Here is a search problem. Which of these 12 crystals with the rock-salt structure has a lattice parameter a of 4.25 Å to within 0.07 Å? We answer it with GPAW at the revPBE+D3(BJ) level, one candidate after another. Each candidate's mean atomic mass is known in advance and listed here.

| candidate | mean atomic mass (u) |
|---|---|
| AlN | 20.49 |
| TiC | 29.94 |
| ZrS | 61.64 |
| YSb | 105.33 |
| ZrC | 51.62 |
| MnS | 43.50 |
| SnTe | 123.16 |
| LiCl | 21.20 |
| NbC | 52.46 |
| TaN | 97.48 |
| ZrN | 52.62 |
| ScS | 38.51 |

Among crystals with the rock-salt structure, a higher mean atomic mass has mostly gone with a larger lattice parameter a in earlier results, which tells us where to look.

As a first try we take ZrS. The calculated lattice parameter a is 5.13 Å. That's above the target. Next is AlN, whose mean atomic mass is lower at 20.49 u, and it gives 4.02 Å. From the last two results, a straight line points to a mean atomic mass of about 29.02 u. Among those left, TiC is closest with 29.94 u. The calculation gives 4.28 Å. This crystal fits the target, and the search is done.